Selecting from crystals that contain tin by density

This search goes through 13 crystals that contain tin to find one with a density of 4.68 g/cm³ within 0.30 g/cm³. The calculations use r2SCAN in VASP, one crystal at a time. The following table lists the candidates together with their known mean atomic mass.

| candidate | structure | mean atomic mass (u) |
|---|---|---|
| KYSn2O6 | Fm-3m | 46 |
| NiCuAu2Sn2 | Immm | 126 |
| HgSnSe2 | P4/mmm | 119 |
| Pt4SiSn3 | Pm | 146 |
| Li2SnTe3 | Imm2 | 86 |
| Cd3SnO | Pm-3m | 94 |
| Sn4PbTe4Se | I4/mmm | 127 |
| Cd4SnSe5 | R-3m | 96 |
| Zn2GeSnAs4 | Aem2 | 78 |
| MgCuSn | half-Heusler | 69 |
| Cu2ZnSnS4 | Pmn2_1 | 55 |
| HfSi2Ge4SnO16 | C2/m | 37 |
| SnS2 | Pbcn | 61 |

For crystals that contain tin, previous results indicate that the density is mostly higher where the mean atomic mass is higher. This trend is used to choose candidates. A first calculation, for Cd4SnSe5, yields 6.72 g/cm³. That is above the target, so we choose MgCuSn, whose mean atomic mass of 69 u is lower. It gives 5.82 g/cm³. The result lies above the target. We therefore move to a lower mean atomic mass and calculate Cu2ZnSnS4 (55 u), which yields 4.60 g/cm³. This is the crystal that was looked for, so the search ends here.